Finding the biaxial strain in the (100) plane that gives Sc2AlInN4 (I-4m2) the required volume per atom

We want the biaxial strain in the (100) plane at which Sc2AlInN4 (I-4m2) has a volume per atom of 11.124 Å³, to within 0.020 Å³. The runs below use PBEsol in Quantum ESPRESSO 7.5. For this question, the choice is limited to -0.8, 0, +0.8 and +1.6 %, since those are the only settings at which runs are possible.

The first run, at 0 %, gives 10.919 Å³. The current value is too low, and stretching a crystal usually gives it more volume. This points to +1.6 % as the next setting. The run gives 11.133 Å³. This is acceptably close to the target of 11.124 Å³, so the search is complete.